**Which of the crystals of space group P3m1 has the wanted volume per atom?**

Using Quantum ESPRESSO 7.5 with PBE+D3(BJ), we calculate the volume per atom of 10 crystals of space group P3m1 one at a time until one comes within 0.4 Å³ of 11.3 Å³. The candidates and their known mean atomic mass are as follows.

```
candidate   mean atomic mass (u)
Ga3InSe4                      80
GaIn2Se2S2                    74
GaCuSb2Se5                    86
GaSbP2                        63
Cd2SeS                        84
BiAsTe                       137
Al2B4SbN5                     24
BiSb5Te6                     132
Na2CuBr2Cl                    51
Bi5SbTe5Se                   157
```

Earlier work on crystals of space group P3m1 suggests a helpful rule for them: where the mean atomic mass is higher, the volume per atom is mostly larger as well. This guides the choice.

Our first calculation, for Cd2SeS, yields 26.7 Å³.

That is too high, so we turn to a crystal with a lower mean atomic mass: Al2B4SbN5, whose mean atomic mass is 24 u. It gives 11.3 Å³.

It therefore matches the target of 11.3 Å³, and the search is complete.